Search for the pressure that sets the density of V2Sb2P3Cl3 (Pmm2)

Using AM05 in SIESTA 5.4.2, runs at several settings of the pressure are made until the density of V2Sb2P3Cl3 (Pmm2) lies within 0.010 g/cm³ of 4.156 g/cm³. Calculations are available only at 0, 0.5, 1, 1.5 and 2 GPa.

At 1 GPa, the first run yields 4.217 g/cm³.

The value so far is too high. Since pressure raises the density, the next setting is 0 GPa, which gives 4.102 g/cm³.

A linear estimate from the last two runs places the target near 0.47 GPa. The closest setting that can be run is 0.5 GPa, and it gives 4.160 g/cm³.

The target value 4.156 g/cm³ is reached within the tolerance, which ends the search.